Which of the crystals that contain cadmium has the wanted transverse speed of sound

Our goal is a crystal with a transverse speed of sound of 3.5 km/s, allowing 0.1 km/s either way. There are 15 crystals that contain cadmium to choose from, and each calculation, done with MACE-MPA-0 in MACE, covers one of them.

We already know the mean atomic mass of every candidate, as listed below.

| candidate | structure | mean atomic mass (u) |
|---|---|---|
| MgZnCd2O4 | P1 | 47.3 |
| Cd2SiGeO6 | R3 | 42.2 |
| MgSc4CdO8 | F-43m | 31.8 |
| Na4ZnCdS4 | I222 | 39.8 |
| Sc3ZnGaCdO8 | R3m | 36.5 |
| CdCoO2 | R3m | 50.8 |
| ZnCd2HgS4 | Pm | 77.4 |
| Mg3ZnCd2O6 | Cm | 38.3 |
| Nb6InCd | Pm-3 | 98.1 |
| AlCd2Cu | Pm | 78.8 |
| HfCd4SnO8 | P2/m | 62.5 |
| Al4CdCo | Pmma | 46.5 |
| Mn2CdFe4Pb | R-3m | 81.6 |
| Ba3CdO4 | Pm-3m | 73.5 |
| CdSn2O5 | Cmcm | 53.7 |

For crystals that contain cadmium, earlier results show the mean atomic mass and the transverse speed of sound mostly moving in opposite directions, so a higher mean atomic mass suggests a lower transverse speed of sound. That guides our choice.

Starting with MgSc4CdO8, we get 3.8 km/s. That's above the target. Next is Cd2SiGeO6, whose mean atomic mass is higher at 42.2 u, and it gives 3.0 km/s. Using a linear estimate through the last two points, we aim for a mean atomic mass of about 35.7 u. That leads us to Sc3ZnGaCdO8, with 36.5 u, and the result is 3.4 km/s. That matches the target of 3.5 km/s, so the search ends with this crystal.